Which of the crystals that contain tellurium has the required minimum direct gap

The problem is to find which of 9 crystals that contain tellurium has a minimum direct gap of 0.9 eV, within 0.1 eV. The minimum direct gap is calculated with LDA+SOC in GPAW, for one candidate at a time. All structures entered the calculations in the form obtained from an earlier relaxation with rev-vdW-DF2.

For all candidates, the mean atomic mass is known in advance. The values are as follows.

```
candidate	mean atomic mass (u)
Ge2TeSe (P2_1/m)	87.96
Zn2GeTe3 (P3m1)	97.70
GeTe (Pnma)	100.11
GeTe (Cmcm)	100.11
Ge4TeSe2S (Pm)	76.02
MoTe2 (P6_3/mmc)	117.05
WMoTe4 (P-6m2)	131.70
WMo3Te5Se3 (P3m1)	112.22
MoTeSe (P6_3mc)	100.84
```

Earlier results for crystals that contain tellurium show that those with a higher mean atomic mass mostly have a larger minimum direct gap as well. This guides the choice of the next candidate.

The first calculation, for Zn2GeTe3, yields a minimum direct gap of 0.6 eV. Too low a value calls for a higher mean atomic mass. The next candidate is MoTe2, at 117.05 u, and it yields 0.9 eV. This meets the requirement, and the search is complete after two runs.